A search of crystals that contain boron for a given formation energy

Goal: a formation energy of 1.0675 eV/atom, within 0.0400 eV/atom, among 15 crystals that contain boron. Candidates are run singly with SevenNet-0 in SevenNet. Candidates and their mean atomic mass, known beforehand:

```
candidate,structure,mean atomic mass (u)
Al2GaBP4,P3m1,32.3
Al2InBN4,Cm,29.5
GaAu2BC2,P-6m2,83.1
Ba2CdB6O12,R-3,30.7
Co3NiB2,Fmm2,42.9
FeNi3B4,Cm,34.4
AlBPN,P3m1,20.7
Pd4B3,C2/c,65.4
GaInB2N4,Cm,32.8
ScB4N5,R3m,15.8
Ni4B3,C2/c,38.2
Al2In3BN6,Cm,41.1
Fe3NiB4,Pm,33.7
InBN2,P-4m2,38.4
Al2InBN4,P-42m,29.5
```

The choice is guided by earlier results for crystals that contain boron: where the mean atomic mass is higher, the formation energy is mostly higher as well.

The search starts with Al2In3BN6: formation energy is −0.3765 eV/atom. The value is too low. Pd4B3, whose mean atomic mass is higher at 65.4 u, gives −0.1003 eV/atom. To raise the value, GaAu2BC2 (mean atomic mass 83.1 u, so higher) is tried: 1.0942 eV/atom. With this result inside the tolerance, this crystal is the answer. The search ends.